Target: maximum zone-centre phonon frequency without LO shift of In2O3 (R-3c) equal to 551 cm⁻¹ (tolerance 2 cm⁻¹). Varied: biaxial strain in the (0001) plane. Method: PBE, VASP. No runs are provided outside the set 0, +1.2, +2.4 and +3.6 %.

At 0 %, the first calculation yields 566 cm⁻¹. Result of the first run, at an extreme setting: too high. Settings on one side are therefore excluded, and +1.2 % is run next. It gives 552 cm⁻¹. That lies within the tolerance, so no further runs are made.